Exercise: which of 10 sheets that contain hafnium has an ionisation energy of 5.5 eV, within 0.1 eV? The ionisation energy is calculated with r2SCAN in VASP, one candidate at a time. Before these calculations, the structures had been relaxed with PBE+D3(BJ).

From earlier calculations, each candidate has a known band gap. The table gives them.

```
candidate,form,band gap (eV)
HfS2,3 layers,1.439
HfSn2S6,2 layers,1.277
Hf3TiS8,single layer,0.963
Hf2TiSnS8,single layer,0.953
Hf2TiSe6,2 layers,0.150
HfS3,single layer,1.422
ZrHf2S6,2 layers,1.401
HfSe2,2 layers,0.749
ZrHf2Se3S3,single layer,0.965
Zr2Hf2Se3S5,2 layers,0.864
```

Among sheets that contain hafnium, a larger band gap mostly goes with a higher ionisation energy. This is known from earlier results, and it guides our choice.

First we calculate Hf3TiS8. This gives 6.5 eV. The value is above the target. The next candidate should have a smaller band gap. We take Hf2TiSe6, whose band gap is 0.150 eV. The result is 5.5 eV. So this is the crystal we wanted. The search took two runs.